Which biaxial strain in the (001) plane gives GaInP2 (P-4m2) a minimum direct gap of 0.844 eV, within 0.010 eV? To find out, we ran PBEsol calculations in VASP at several settings. We were able to run the calculations at -1.5, 0, +1.5 and +3 %, and at no other settings.

The first run, at 0 %, gives 0.907 eV. The first value is too high. A run at +1.5 % is needed to establish the direction, and it gives 0.845 eV. This lies within the tolerance, which completes the search.